The ionisation energy of HgSe (zinc blende) as a function of thickness of a film with (110) faces

The question addressed is which thickness of a film with (110) faces brings the ionisation energy of HgSe (zinc blende) to 5.424 eV, within 0.005 eV. Answers are obtained from SCAN calculations carried out in VASP. The geometries were taken from an earlier relaxation with r2SCAN. Calculations are available only at the following settings: 4.3, 8.7, 13 and 17.4 Å.

The first run, at 8.7 Å, gives 5.496 eV. The value is too high. Since one run alone does not indicate the direction, a further calculation is performed at 13 Å. It yields 5.456 eV. Although the change was in the right direction, the target was not reached. Continuing to 17.4 Å yields 5.426 eV. This is within the tolerance around the target, and no further runs are needed. The search required three runs in total.